## Which thickness of a film with (10-10) faces gives Tc (hcp) the density of states near the Fermi level I want

This page records a search for the thickness of a film with (10-10) faces that brings the density of states near the Fermi level of Tc (hcp) to 1.111 states/eV per atom (tolerance 0.010 states/eV per atom), using PBE in Quantum ESPRESSO 7.5. Before these calculations, the structures had been relaxed with PBEsol. I have 4.7, 7.1, 9.4 and 11.8 Å to choose from when setting up runs, and nothing in between.

The first run, at 4.7 Å, gives 1.175 states/eV per atom.

The next run uses 7.1 Å and gives 1.111 states/eV per atom. I chose it because the first run, made at the extreme setting, gave a result that was too high, so only settings on one side were left. This lies within the tolerance, which ends the search after two runs.